Which strain along [0001] under uniaxial stress brings the maximum atomic spin moment of LiFe6SiGe3 (R3m) to 1.655 μB, give or take 0.004 μB? Runs with PBE in GPAW 26.7.0 with local orbitals settle it. The available runs cover -3.6, -2.4, -1.2 and 0 % and nothing in between.

The search opens at 0 %, where the result is 1.690 μB.

An extreme setting was tried first, and the result was too high. The settings on the far side of it do not exist, so the search turns to -1.2 %. This run gives 1.656 μB. This result falls inside the tolerance, and the search stops here.